# Finding a crystal with a given mean nearest-neighbour distance among crystals that contain ruthenium

We have 14 crystals that contain ruthenium and want the one with a mean nearest-neighbour distance of 2.59 Å, allowing 0.02 Å. The mean nearest-neighbour distance is calculated with r2SCAN in the unnamed plane-wave code for one candidate at a time.

The table below lists the mean atomic mass of each candidate, which is already known.

<table>
<tr><th>candidate</th><th>structure</th><th>mean atomic mass (u)</th></tr>
<tr><td>PtIr2RuSi8</td><td>Pmm2</td><td>75.44</td></tr>
<tr><td>Ga2Ru</td><td>Fddd</td><td>80.17</td></tr>
<tr><td>Ba2NbRuO6</td><td>P4/mmm</td><td>56.46</td></tr>
<tr><td>NbRuGe</td><td>P-6m2</td><td>88.87</td></tr>
<tr><td>Al6Co2RhRu3</td><td>Cmmm</td><td>57.16</td></tr>
<tr><td>AlRuO3</td><td>cubic perovskite</td><td>35.21</td></tr>
<tr><td>LaGaRu</td><td>P4/nmm</td><td>103.23</td></tr>
<tr><td>Nb4Ru2CN</td><td>P-3m1</td><td>74.97</td></tr>
<tr><td>RuS2</td><td>rutile</td><td>55.06</td></tr>
<tr><td>AlRu2Si</td><td>P4/mmm</td><td>64.30</td></tr>
<tr><td>TaAlRu2</td><td>P4/mmm</td><td>102.52</td></tr>
<tr><td>TiCo3Ru3Mo</td><td>Pm</td><td>77.98</td></tr>
<tr><td>V7Ru</td><td>Im-3m</td><td>57.21</td></tr>
<tr><td>Ta5RuW4</td><td>P4/mmm</td><td>174.12</td></tr>
</table>

To choose the next candidate, we use a trend seen in earlier results for crystals that contain ruthenium: those with a higher mean atomic mass mostly have a larger mean nearest-neighbour distance.

First we calculate TaAlRu2 and obtain 2.66 Å. The value is too high, so we choose NbRuGe, which has a lower mean atomic mass of 88.87 u. The calculation gives 2.60 Å. This lies within the tolerance of the target, so we have found our crystal.